Finding the right strain along [001] under uniaxial stress for the volume per atom of In2FeS4 (spinel)

Our aim was to tune the strain along [001] under uniaxial stress until the volume per atom of In2FeS4 (spinel) came within 0.01 Å³ of 21.69 Å³. All runs were done in UPET 0.3.1 with PET-OMat-S. The runs were limited to 0, +1.2, +2.4 and +3.6 %, so no other settings were available to us.

The first run, at +2.4 %, gives 21.86 Å³.

Our current value is too high. From physics we expect that stretching a crystal usually gives it more volume. Following that, we chose +1.2 %, and it gave 21.77 Å³.

Following a straight line through the two latest points, the target should be at roughly +0.1 %. At 0 %, the closest setting available, we get 21.70 Å³.

So the answer is 0 %, where the value is 21.70 Å³. Getting there took three runs.